**Reaching a set lattice parameter a in La2Zr2O7 (Fd-3m) by changing the share of Zr replaced by Hf**

Target: a lattice parameter a of 10.8041 Å for La2Zr2O7 (Fd-3m), with a tolerance of 0.0020 Å. We vary the share of Zr replaced by Hf and calculate each case with r2SCAN in the unnamed plane-wave code. Any run has to use one of 0, 25, 50, 75 and 100 %. Settings in between are not available.

We start at 0 % and get 10.8141 Å.
The first run used an end of the available range and gave a value above the target. Only settings on one side remain, so 50 % is run next. It gives 10.7942 Å.
Drawing a line through the last two points puts the target near 25 %. We take 25 %, the closest option, and get 10.8042 Å.
That is within the tolerance, so the search stops here.